The density of Ba2TaBiO6 (R-3) is to be brought to 7.931 g/cm³, within 0.010 g/cm³, by varying the biaxial strain in the (0001) plane. Each run is a PET-OMAD-S calculation in UPET. The accessible settings are limited to -1, 0, +1 and +2 %.

A first run at 0 % yields 8.111 g/cm³. The result so far is too high. As stretching a crystal usually lowers its density, the search moves to +1 %, which yields 8.025 g/cm³. By a straight line through the last two points, the target lies at about +2.1 %. +2 % is nearest and gives 7.935 g/cm³. This matches the target of 7.931 g/cm³ within the tolerance, so the search ends after three runs.